We seek the thickness of a hydrogen-capped film with (110) faces at which SiGe (zinc blende) attains an electron affinity of 3.113 eV to within 0.030 eV, determining it through PW91 calculations in SIESTA. The crystal structures used here had previously been relaxed with PBE. Calculations are available only at 4, 6, 7.9 and 9.9 Å, so the answer has to be drawn from these settings.

Starting at 9.9 Å, one obtains 3.365 eV.

A value that is too high at the very end of the range leaves only the settings on one side to be tried, and the search accordingly moved to 6 Å, where the result was 3.126 eV. The result is therefore close enough to the target, and the search concluded after two runs.